The aim is to identify, among 10 crystals of space group R3m that contain carbon, a crystal with a minimum direct gap within 0.09 eV of 1.32 eV. The minimum direct gap is obtained with PBE in VASP for a single candidate at a time. The following table gives the mean atomic mass of every candidate, which is available beforehand:

| candidate | mean atomic mass (u) |
|---|---|
| SiC3 | 16.03 |
| Si6GeC7 | 23.23 |
| VGaC2 | 36.17 |
| HfC | 95.25 |
| TiSiC2 | 24.99 |
| VAlC2 | 25.49 |
| VTlC2 | 69.84 |
| TiZnCS | 39.33 |
| SiC4 | 15.23 |
| VInC2 | 47.45 |

Earlier results for crystals of space group R3m that contain carbon show that those with a higher mean atomic mass mostly have a smaller minimum direct gap. This guides the choice of candidates.

VTlC2 is calculated first and gives 0.64 eV. This is too low, so a crystal with a lower mean atomic mass is taken next: VInC2, whose mean atomic mass is 47.45 u. It gives 1.18 eV. A straight line through the last two results places the target at a mean atomic mass of about 41.65 u. Of the remaining candidates, TiZnCS comes nearest (39.33 u), and it gives 1.08 eV. The outcome for TiZnCS departs from what the mean atomic mass would suggest, moving away from the target. With this in mind, the search is continued. A lower mean atomic mass is called for, as the last value was too low. For VGaC2, with a mean atomic mass of 36.17 u, the calculation gives 1.36 eV. The search thus ends with this crystal, whose value matches the target of 1.32 eV within the tolerance.